# Which strain along [001] under uniaxial stress gives FeCoNiPt (Pmmm) the right density

At which strain along [001] under uniaxial stress does FeCoNiPt (Pmmm) reach a density of 12.40 g/cm³, within 0.01 g/cm³? We answer that by running PET-OMat-S calculations in UPET. The runs are limited to -1.6, -0.8, 0, +0.8 and +1.6 %, with nothing in between.

At 0 %, the result is 12.35 g/cm³.
The value so far is too low, and we know that stretching a crystal usually lowers its density. That points us to −1.6 %, which gives 12.40 g/cm³.
This result meets the target within the tolerance, and with two runs made, we're finished.